Finding the pressure at which Ga2TeSe (P-6m2) reaches a target minimum optical phonon frequency

For Ga2TeSe (P-6m2), which pressure brings the minimum optical phonon frequency to 27.6 cm⁻¹? We accept a result within 0.7 cm⁻¹. Calculations are done with PBE+D3(BJ), using VASP. The setting is limited to a fixed set. It can take 0, 1, 2, 3 and 4 GPa, and nothing in between.

At 0 GPa, the first run gives 22.3 cm⁻¹. As the first run was made at an end of the range and fell short, there is just one direction left to explore. Trying 1 GPa gives 27.3 cm⁻¹. The result lies within the tolerance, so the search is over.